For NbMnGe4 (C2/m), we search for the thickness of a film with (100) faces that gives a net spin moment per atom of 0.517 μB within 0.010 μB, using PBE in GPAW 26.7.0. Runs exist only at the following settings: 4.2, 8.4, 12.6 and 16.8 Å.

At 12.6 Å, the first calculation yields 0.322 μB. Since the value is too low and one run gives no direction, the next run goes to 8.4 Å. It returns 0.366 μB. That step points the right way but falls short, so we go further, to 4.2 Å, which yields 0.511 μB. With this result inside the tolerance, the search is complete.